We search 15 crystals that contain tin for one with a formation energy of -2.27 eV/atom within 0.10 eV/atom, calculating formation energy with PBEsol in VASP for one candidate at a time. The mean atomic mass of each candidate is known beforehand and listed below.

| candidate | structure | mean atomic mass (u) |
|---|---|---|
| Si4GeSnC2 | Pm | 40.96 |
| AgSn | CsCl type | 113.29 |
| Ba2RuSnO6 | P4/mmm | 59.04 |
| InHgSnO4 | Pmc2_1 | 71.16 |
| SiGe2SnO8 | P-1 | 35.00 |
| SnBi5 | P-62m | 193.93 |
| Si2GeSnN4 | I-4 | 37.94 |
| InNiSn2 | P-6m2 | 102.73 |
| Cr3Fe3Sn2 | Amm2 | 70.12 |
| InAg6Sn | P4/mmm | 110.09 |
| CuAgSn | P3m1 | 96.71 |
| Mg2TiSnO6 | Pmm2 | 31.12 |
| ZrHfSn2O6 | R3m | 60.31 |
| V2SiSnH2 | Pmm2 | 41.78 |
| SiGeSnO6 | P2 | 35.05 |

For crystals that contain tin, a higher formation energy is mostly found together with a higher mean atomic mass, according to earlier results. Candidates are chosen accordingly.

For CuAgSn, the first candidate, the calculated formation energy is 0.16 eV/atom. This is above the target, so the next candidate has a lower mean atomic mass: Mg2TiSnO6, with a mean atomic mass of 31.12 u. It gives -2.33 eV/atom. As this result lies within tolerance of the target value, this crystal is the one sought.